Which of the 12 sulfur vacancies has a defect formation energy of 2.390 eV, within 0.100 eV, is found by calculating candidates in turn with PBE in GPAW 26.7.0.

Earlier calculations give the maximum shift of a host atom for each candidate, as listed below.

| candidate | crystal structure | defect | max. shift of a host atom (Å) |
|---|---|---|---|
| GaCuSeS | I2_12_12_1 | S vacancy, cell of 31 atoms | 0.708 |
| Li2Be2GeS | P4mm | S vacancy, cell of 23 atoms | 0.093 |
| CdPb2SeS2 | P3m1 | S vacancy (next to 3 Cd and 3 Pb), cell of 23 atoms | 0.195 |
| InCuSeS | R3m | S vacancy, cell of 27 atoms | 1.142 |
| SrCaTeS | R3m | S vacancy, cell of 27 atoms | 0.073 |
| HfTeS | – | S vacancy, sheet, cell of 35 atoms | 0.457 |
| Al4SiGeS10 | Pmn2_1 | S vacancy (site 5 of 8), cell of 31 atoms | 0.495 |
| GeS2 | I-42d | S vacancy, cell of 23 atoms | 0.495 |
| GaS | – | S vacancy, sheet, cell of 35 atoms | 0.266 |
| Ga2NiS4 | – | S vacancy (4-fold site), sheet, cell of 27 atoms | 1.193 |
| Ga2SeS | – | S vacancy, sheet, cell of 35 atoms | 0.222 |
| WSeS | – | S vacancy, sheet, cell of 35 atoms | 0.096 |

Among sulfur vacancies, a larger maximum shift of a host atom has mostly gone with a lower defect formation energy in earlier results. The search uses this as a guide. The search begins with the S vacancy in Ga2NiS4, which gives 1.382 eV. The value is below the target. The next candidate, the S vacancy in GaCuSeS, has a smaller maximum shift of a host atom of 0.708 Å and yields 2.429 eV. This is the crystal that was looked for. The search took two runs.